## Finding a crystal with a chosen electron affinity among films that contain arsenic

Which of 14 films that contain arsenic has an electron affinity of 4.376 eV, within 0.070 eV? The electron affinity is calculated with HSE06@PBE in GPAW, one candidate at a time. The crystal structures had been relaxed beforehand with a different method, PBEsol. The band gap of every candidate is known from previous calculations and is tabulated as follows.

| candidate | crystal structure | film | band gap (eV) |
|---|---|---|---|
| KMgAs(11-20) | P6_3mc | 6.7 Å | 1.346 |
| In3AsP2(100) | I-4m2 | 6.3 Å | 1.044 |
| In2AsP(110) | I-42d | 6.3 Å | 0.996 |
| Al5As4P(100) | I-4 | 4.5 Å | 1.275 |
| AlInAsP(11-20) | R3m | 8.2 Å | 1.934 |
| GaIn2AsP2(010) | Imm2 | 12.3 Å | 1.577 |
| Ga3InAs2P2(010) | Cm | 4.0 Å | 2.321 |
| AlGa2As2P(11-20) | P3m1 | 7.9 Å | 1.742 |
| Al2InAs3(100) | I-4m2 | 4.1 Å | 2.259 |
| Ga2InAs2P(100) | Imm2 | 4.0 Å | 2.153 |
| AlIn2As3(11-20) | P3m1 | 8.4 Å | 1.735 |
| AlGaSbAs(11-20) | – | 8 Å, Sb at the surface | 1.035 |
| Li6SbAs(10-10) | R-3m | 6.5 Å | 1.081 |
| Al3SbAs2(11-20) | P3m1 | 6.2 Å | 0.662 |

Previous calculations on films that contain arsenic show a tendency for the electron affinity to be smaller when the band gap is larger, and this informs the selection.

Starting with Li6SbAs(10-10), the result is 2.599 eV.

As the value is below the target, Al3SbAs2(11-20) is tried next, having a smaller band gap (0.662 eV). It yields 4.820 eV.

As the value is above the target, AlGaSbAs(11-20) is tried next, having a larger band gap (1.035 eV). It yields 3.820 eV.

A straight line through the last two results puts the target at a band gap of about 0.828 eV. Of the candidates left, In2AsP(110) comes nearest (0.996 eV), and it gives 4.373 eV.

With 4.373 eV, In2AsP(110) meets the target of 4.376 eV. In all, four runs were made.